Among 11 crystals that contain nitrogen, which one has a density of 4.691 g/cm³, within 0.100 g/cm³? I find out with MACE-MPA-0+D3(BJ) calculations in MACE, one crystal at a time. Below is the mean atomic mass of all candidates, known before the search.

| candidate | structure | mean atomic mass (u) |
|---|---|---|
| Ge2SnN4 | P2_1/m | 45.71 |
| Sc2GaN3 | P-3m1 | 33.61 |
| ZrTiSi2N4O2 | P1 | 28.33 |
| Cs2Zn3SeN2 | P6/mmm | 71.12 |
| Ti3Si3N8 | Pm | 24.28 |
| Ge2SiN4 | P2_1/m | 32.77 |
| AlGa4InN6 | Cm | 42.06 |
| Y2InN3 | P4/mmm | 55.78 |
| Y6Sc4GaInN12 | C2/m | 44.41 |
| AlIn2N3 | P3m1 | 49.77 |
| Al2In3N5 | I-4m2 | 46.85 |

To pick candidates, I rely on what earlier results show for crystals that contain nitrogen: those with a higher mean atomic mass mostly have a higher density.

1. For Y2InN3, the first candidate, I get a density of 6.620 g/cm³.
2. I need a lower value, so I go to a crystal with a lower mean atomic mass. For Ge2SiN4, with 32.77 u, I get 4.635 g/cm³.

The result for Ge2SiN4 is 4.635 g/cm³, which meets the target. I stop here after two runs.